The strain along [010] under uniaxial stress is varied until the density of SnSiO4 (P2), calculated with r2SCAN in VASP 6.6.1, lies within 0.01 g/cm³ of 4.18 g/cm³. The choice is limited to -2, -1, 0, +1 and +2 %, since runs are possible only there.

A first run at +1 % yields 4.15 g/cm³.

The value so far is too low. Since stretching a crystal usually lowers its density, the next setting is -1 %, which gives 4.21 g/cm³.

A linear estimate from the last two runs puts the target near 0.0 %. The closest available setting is 0 %, which gives 4.18 g/cm³.

This meets the target: at 0 % the value is 4.18 g/cm³, found after three runs.